This section looks for a crystal among 12 crystals that contain tin whose formation energy is −1.0183 eV/atom, within 0.0400 eV/atom. Candidates are calculated one after another with PBE+D3(BJ) in GPAW.

The mean atomic mass is already known for every candidate and is listed below.

```
candidate	structure	mean atomic mass (u)
TiSn4S10	C2/m	56.2
ZrSn2Se5S	P3m1	84.0
Zn2CdSnO4	Imm2	53.2
ZnSnO2	Pm	54.0
WSnSe2N2	P4mm	81.4
PtSnS4	P3m1	73.7
TiSnSe3S	P3m1	72.6
SnP2	P2_1/m	60.2
Sn4Se3S5	Pm	72.7
ZrHfSnTe6	P3m1	128.2
PtSnTe4	P-3m1	137.4
VSn2S6	C2/m	53.4
```

Among crystals that contain tin, a higher mean atomic mass has mostly gone with a higher formation energy in earlier results, and the search uses this as a guide.

1. The search begins with Sn4Se3S5, which gives −0.4814 eV/atom.
2. The result exceeds the target. Moving to a lower mean atomic mass, the next candidate is Zn2CdSnO4 (53.2 u), which gives −1.0087 eV/atom.

The search ends here, since this crystal meets the target of −1.0183 eV/atom.